This section determines the biaxial strain in the (0001) plane at which ZrNbN2 (P-6m2) attains a density of states near the Fermi level of 0.45 states/eV per atom, with a tolerance of 0.01 states/eV per atom. All runs use PBE in Elk. The settings open to calculation are -3, -1.5, 0, +1.5 and +3 %.

The search starts at 0 %, where the value is 0.39 states/eV per atom. With the value below the target, a probe at −3 % follows. It returns 0.32 states/eV per atom. The last two runs define a straight line. It meets the target at roughly +2.6 %, so the next run is at +3 %. The value is 0.50 states/eV per atom. A straight line through the last two runs reaches the target at about +1.3 %. The nearest available setting is +1.5 %, and it gives 0.45 states/eV per atom. This value is close enough to the target of 0.45 states/eV per atom. No further run is needed.